For HfNiSn (half-Heusler), the strain along [111] under uniaxial stress is sought at which the mean nearest-neighbour distance equals 2.59 Å, with a tolerance of 0.01 Å. The values are obtained from calculations with PET-MAD-S 1.6 in UPET 0.3.1. The set of permitted settings comprises -4.5, -3, -1.5 and 0 % and nothing beyond these.

The first run, at 0 %, gives 2.63 Å. The result so far is too high. The relation that stretching a crystal usually moves its atoms apart determines the side on which the search continues, and the calculation at −3 % yields 2.56 Å. A straight line fitted to the last two values meets the target at approximately −1.7 %. The run at −1.5 %, the setting closest to this estimate, returns 2.59 Å. This agrees with the target within the tolerance, so no further calculation is required.